Calculations with PBE in Quantum ESPRESSO were used to find the pressure at which the Fermi velocity of MgRuP2 (R3m) came to 3.51 ×10⁵ m/s, to within 0.01 ×10⁵ m/s. Runs were available for 0, 1, 2, 3 and 4 GPa, and only for these.

The search began at 0 GPa, which gave 3.35 ×10⁵ m/s. The first run used a setting at one end of the range and gave a value that was too low. The search therefore moved to the only side left and tried 2 GPa, which gave 3.43 ×10⁵ m/s. The straight line through the last two points crossed the target at about 4.0 GPa. At 4 GPa, the nearest setting, the result was 3.51 ×10⁵ m/s. The search ended here, since the result was within the tolerance.

The runs described above are listed below in the order in which they were carried out.

| pressure (GPa) | mean Fermi velocity (×10⁵ m/s) |
|---|---|
| 0 | 3.35 |
| 2 | 3.43 |
| 4 | 3.51 |